## Finding the biaxial strain in the (001) plane that gives TiCo (CsCl type) a chosen strain normal to the plane

The question is which biaxial strain in the (001) plane brings the strain normal to the plane of TiCo (CsCl type) to -1.999 %, within 0.400 %. Runs with MACE-MPA-0 in MACE 0.3.16 are used to find it. The calculations are available only at the following settings: -3, -1.5, +1.5 and +3 %.

The first run, at -1.5 %, gives 2.209 %. The last result was too high. The correction follows from the fact that a crystal that is stretched in a plane usually gets thinner across it. The next run was made at +1.5 %. This gave -2.102 %. With this result, the target of -1.999 % is met within the tolerance. The search is complete. Interpolation between the calculated points gives about +1.43 % for exactly -1.999 %.